**Dependence of the density of GaAlN2 (P3m1) on biaxial strain in the (0001) plane**

The biaxial strain in the (0001) plane at which the density of GaAlN2 (P3m1) reaches 4.635 g/cm³, within 0.007 g/cm³, is sought by calculations with r2SCAN in GPAW. Runs are possible only at the following settings: -1, -0.5, 0, +0.5 and +1 %.

A first run is made at 0 % and gives 4.673 g/cm³.

Because stretching a crystal usually lowers its density, and the value so far is too high, the search was moved to +0.5 %. A value of 4.636 g/cm³ was found.

This is within the tolerance, and the search ends after two runs.